The aim was to find the share of S replaced by Se that brings the maximum zone-centre vibration frequency of AgGaS2 (I-42d) to 337.4 cm⁻¹, within a tolerance of 2.0 cm⁻¹, on the basis of PBEsol calculations carried out in VASP 6.6.1. Runs can be carried out only at 0, 25, 50, 75 and 100 %, with no intermediate settings.

The search starts at 75 % with a result of 329.7 cm⁻¹. With the value below the target and only one point available, we added a run at 50 %, which yields 332.5 cm⁻¹. A straight line through the last two runs reaches the target at about 6 %. The nearest available setting is 0 %, which gives 350.6 cm⁻¹. According to a linear estimate from the last two runs, the target is reached at about 36 %. At 25 %, the closest available setting, we find 344.7 cm⁻¹. Although the target of 337.4 cm⁻¹ falls between the results for 25 % and 50 %, which are neighbours among the available settings, neither lies within the tolerance. We therefore report 50 % as the closest setting, with 332.5 cm⁻¹. A straight line through the two results crosses the target at about 40 %.